I looked for the pressure at which the lattice parameter c of Al3Pt2 (P-3m1) hits 5.092 Å (tolerance 0.007 Å), using r2SCAN in VASP 6.6.1. Runs are only available at 0, 5, 10 and 15 GPa.

A first run at 0 GPa gives 5.186 Å.
So far the result is too high. Because pressure usually shortens the lattice parameters, the setting moves to 10 GPa, which gives 5.107 Å.
Right direction, but not far enough, so next is 15 GPa: 5.074 Å.
No setting reaches 5.092 Å within the tolerance. 10 GPa and 15 GPa are neighbours and bracket it, but both miss. The closest is 10 GPa with 5.107 Å, and a straight line between the two results crosses 5.092 Å at about 12.3 GPa.